This brief looks for the biaxial strain in the (0001) plane at which Ga3GeBiTe7 (P3m1) has a volume per atom of 30.243 Å³, to within 0.020 Å³. The calculations use rVV10 and are run with the unnamed code. For reference, the available settings are -0.75, 0, +0.75 and +1.5 %, and no others.

The search starts at 0 %, with a result of 30.037 Å³. The value so far is too low. Since stretching a crystal usually gives it more volume, the next run moves to +0.75 %, which gives 30.151 Å³.

A linear estimate from the last two runs puts the target near +1.36 %. The closest setting that can be used is +1.5 %, and it gives 30.229 Å³. With this, the target of 30.243 Å³ is reached within the tolerance, and no further runs are needed.